Which biaxial strain in the (100) plane gives Ti3GeO8 (Cm) a volume per atom of 11.21 Å³, within 0.02 Å³? This is determined with rigid-ion Morse in LAMMPS. Runs are possible only at the following settings: -3, -1.5, 0, +1.5 and +3 %.

The search starts at 0 %, with a result of 11.10 Å³.

The current value is too low. It is known that stretching a crystal usually gives it more volume. The next setting is therefore +1.5 %, giving 11.22 Å³. The result is within the tolerance, and the search stops.